**Screening crystals that contain selenium by elastic constant C13**

Among 10 crystals that contain selenium, one with an elastic constant C13 of 32.43 GPa is sought. The tolerance is 0.90 GPa. Candidates are calculated one after the other with rev-vdW-DF2 in VASP 6.6.1.

The formation energy of every candidate is known from earlier calculations. It is listed below.

```
candidate,structure,formation energy (eV/atom)
Fe2SeS,P4mm,-0.4566
Cd2TeSe,P4/mmm,-0.3486
As4Se3,R-3m,-0.0858
WMo3Te6Se2,P-6m2,-0.2921
WSe2,P6_3/mmc,-0.5509
WMoSe4,P-6m2,-0.6168
Zr2Se3S,P-3m1,-1.4516
NbTeSe,P6_3mc,-0.6446
HfSeS,P3m1,-1.5384
Pb2TeSe,P4/mmm,-0.4520
```

Earlier results for crystals that contain selenium show a trend. Those with a higher formation energy mostly have a higher elastic constant C13. This guides the choice. The rule applies only to crystals that contain selenium.

The first candidate is WMo3Te6Se2. Its elastic constant C13 comes out at 11.72 GPa. That is too low. The next candidate has a higher formation energy. It is As4Se3, with a formation energy of -0.0858 eV/atom. It gives 31.61 GPa. It matches the target of 32.43 GPa. The search stops after two runs.